## Target mean nearest-neighbour distance within crystals of space group Cm

Candidates are calculated one after another until one has a mean nearest-neighbour distance of 2.3488 Å, within 0.0300 Å. The pool holds 12 crystals of space group Cm. The method is PET-OMat-S in UPET.

The candidates and their known mean atomic masses are listed below.

```
candidate    mean atomic mass (u)
YAl4GaN6                     29.2
Si5Ge2C3                     32.2
Al2Co4Si3Ge                  44.7
AlIn6Sb2As5                  95.3
Ni7RuSi8                     46.0
AlIn3As4                     83.9
Al5InSb4As2                  73.9
MgZnCd2Te4                  103.1
Ni5Pd3Si8                    52.3
AlB4P5                       22.5
Cd7Te3Se3S                  102.8
Al4Sb3As                     68.5
```

For crystals of space group Cm, the mean atomic mass and the mean nearest-neighbour distance tend to rise together. A higher mean atomic mass usually means a larger mean nearest-neighbour distance. The search uses this pattern.

The calculation for MgZnCd2Te4 comes first. Its mean nearest-neighbour distance is 2.7643 Å. The target is lower. Hence Al4Sb3As is tried, whose mean atomic mass is lower at 68.5 u. Its value is 2.5939 Å. The value is too high. The search moves to a lower mean atomic mass. For Al2Co4Si3Ge, with 44.7 u, the result is 2.3189 Å. This crystal meets the target of 2.3488 Å. The search ends here.